The question is at which biaxial strain in its plane the mean nearest-neighbour distance of W2SeS3 (single layer) reaches 2.444 Å, within 0.001 Å. Calculations with PBE in CP2K answer it. Runs are available only at -2, -1, 0, +1 and +2 %.

Run one is at 0 % and gives 2.437 Å. So far the result is too low. Because stretching a crystal usually moves its atoms apart, the search moved to +1 %. That run gave 2.444 Å. This value lies close enough to the target of 2.444 Å. The search is complete.